Finding a crystal with a target volume per atom among crystals that contain strontium

Among 12 crystals that contain strontium, we look for a volume per atom of 13.17 Å³ within 0.70 Å³, calculating one candidate after another with PBE in VASP 6.6.1.

The following table gives the known mean atomic mass for all candidates.

| candidate | structure | mean atomic mass (u) |
|---|---|---|
| Sr2LaRuO6 | R-3 | 51 |
| Sr2NbBiS6 | P4/mmm | 67 |
| Sr2VGaO6 | P4/mmm | 39 |
| SrPbP | P-6m2 | 109 |
| CsSrI3 | P1 | 120 |
| Sr2TiSnO6 | P4/mcc | 44 |
| SrSi2Sn2 | P-3m1 | 76 |
| K2Sr8Si3S5 | Fmm2 | 57 |
| SrTi2SnO6 | P4mm | 40 |
| SrSnN2 | P4/nmm | 59 |
| Sr2NbInO6 | Amm2 | 48 |
| SrCr9P5 | P6_3/mmc | 47 |

For crystals that contain strontium, earlier results link a higher mean atomic mass to a larger volume per atom in most cases. Candidates are picked with this in mind.

We begin with Sr2VGaO6, which gives 11.91 Å³.

This is too low, so the next candidate has a higher mean atomic mass: SrTi2SnO6, with 40 u. It gives 13.41 Å³.

This is within the tolerance, so this crystal is the one sought.